Ca2ZrTiO6 (P4/mmm): setting the band gap by changing the pressure

At which pressure does the band gap of Ca2ZrTiO6 (P4/mmm) reach 4.007 eV, within 0.005 eV? Calculations with HSE06 in VASP 6.6.1 answer this. All structures come from an earlier relaxation with r2SCAN. Only the values 0, 2, 4 and 8 GPa can be sampled in the calculations.

At 2 GPa, the first run gives 3.925 eV. The value is too low. With one run, the direction is not yet known. A second run at 8 GPa gives 4.004 eV. The value is within the tolerance. No further runs are needed. The search took two runs.